For Ge3C2 (Imm2), the question is which share of Ge replaced by Si gives a density of 5.4 g/cm³ within 0.1 g/cm³. Each run is a PET-OMat-S calculation in UPET 0.3.1. The answer is limited to the computed settings, which are 0, 16.7, 66.7, 83.3 and 100 %.

First run: 66.7 %, giving 4.1 g/cm³.
The value is below the target. With one point the direction is unknown, so the next run is at 16.7 %, giving 5.4 g/cm³.
With this run the target of 5.4 g/cm³ is reached within the tolerance, after two runs in all.